Target: a volume per atom of 13.69 Å³ for Sr2ZrSnO6 (P4/mmm), within 0.04 Å³. The setting varied is pressure, and each run is carried out with PBE in VASP. Calculations can be carried out only at 0, 3, 6 and 9 GPa, so any answer is restricted to these settings.

The search begins with a run at 3 GPa. The result is 13.96 Å³. Because pressure lowers the volume per atom and the current value is too high, the workflow selects 9 GPa as the next setting. It returns 13.49 Å³. A linear estimate from the last two results puts the target at roughly 6.4 GPa, so the next run is at 6 GPa. It gives 13.71 Å³. As this falls within the tolerance, the search is complete after three runs.